Selecting one of the crystals that contain silicon by its minimum direct gap

The minimum direct gap is to be calculated with LAK in VASP, one crystal at a time, until one of 12 crystals that contain silicon is found with a value of 3.473 eV, within 0.200 eV. Before these calculations, the crystal structures had been relaxed with PBE.

The mean atomic mass of each candidate is already known and is listed below.

| candidate | mean atomic mass (u) |
|---|---|
| SiGe (Imm2) | 50 |
| Si3Ge3N8 (R-3m) | 30 |
| ZrSi7C8 (P3m1) | 24 |
| SiGeO4 (P2_1) | 27 |
| Cd4SiSnO8 (F-43m) | 52 |
| In2Si2O7 (C2/m) | 36 |
| Si2GeN4 (P2_1/m) | 26 |
| SiGe (P6_3mc) | 50 |
| Si3N4 (P31c) | 20 |
| Si3Ge2C5 (P3m1) | 29 |
| Si2Sn (I-4m2) | 58 |
| Mg2SiGeO6 (R3) | 25 |

In earlier results for crystals that contain silicon, those with a higher mean atomic mass mostly had a smaller minimum direct gap. This trend is used to decide which candidate to try next.

1. We start with Si2GeN4. Its minimum direct gap comes out as 4.548 eV.
2. Since the value is too high, the next crystal should have a higher mean atomic mass. The choice is In2Si2O7, at 36 u, and it yields 3.479 eV.

The result matches the target of 3.473 eV within the tolerance, and this crystal is the one sought. The search ends after two runs.